Question: which of 12 single layers that contain sulfur has an electron affinity of 5.05 eV, within 0.07 eV? The electron affinity is calculated with rSCAN in VASP 6.6.1, one candidate at a time.

Earlier calculations give the mean nearest-neighbour distance of each candidate:

| candidate | mean nearest-neighbour distance (Å) |
|---|---|
| InS | 2.5253 |
| SnS2 | 2.5722 |
| WS2 | 2.4080 |
| Zr2Hf2Te3Se4S | 2.6849 |
| HfS2 | 2.5382 |
| WMoSe2S2 | 2.4435 |
| TiS2 | 2.4203 |
| MoS2 | 2.4030 |
| SnSeS | 2.6240 |
| WMoS4 | 2.4025 |
| PtS2 | 2.3878 |
| GaS | 2.3314 |

For single layers that contain sulfur, mean nearest-neighbour distance and electron affinity mostly rise together: a larger mean nearest-neighbour distance, a larger electron affinity. This guides which candidate comes next.

Run 1 is PtS2. Its electron affinity comes out as 4.68 eV.

Too low, so the search moves to a larger mean nearest-neighbour distance. WMoSe2S2 has 2.4435 Å and gives 4.06 eV.

The rule of thumb fails for WMoSe2S2. Its result lies further from the target. Other things than the mean nearest-neighbour distance matter too. Search continues. Since the value is too low, the next candidate has a larger mean nearest-neighbour distance: SnSeS with 2.6240 Å, giving 5.35 eV.

The last two results, joined by a straight line, point to a mean nearest-neighbour distance of about 2.5820 Å. SnS2, at 2.5722 Å, is the closest left. It gives 5.21 eV.

Linear estimate: a mean nearest-neighbour distance of about 2.5130 Å. Nearest remaining candidate: InS, with 2.5253 Å. Result: 3.70 eV.

By a straight line through the two latest results, the target lies near a mean nearest-neighbour distance of 2.5672 Å. HfS2 is closest among the rest, at 2.5382 Å, and gives 5.09 eV.

This is the crystal searched for. The search ends.